## Biaxial strain in the (001) plane needed for a chosen maximum zone-centre phonon frequency without LO shift in CsF (rock salt)

This search finds the biaxial strain in the (001) plane for which the maximum zone-centre phonon frequency without LO shift of CsF (rock salt) equals 136 cm⁻¹ within 1 cm⁻¹. Calculations: r2SCAN, VASP. The available settings are 0, +1, +2 and +3 %. No other settings can be run.

A first calculation at +2 % returns 140 cm⁻¹. Above target. With only one run the direction is unclear, so we test +3 %, which gives 145 cm⁻¹. A linear estimate from the last two runs points to about +1.2 %. We run the nearest setting, +1 %, and get 134 cm⁻¹. Between +1 % and +2 % there is no further setting to try. Their results enclose the target of 136 cm⁻¹, yet neither meets the tolerance. The best is +1 %, at 134 cm⁻¹. A linear estimate puts the target at about +1.3 %.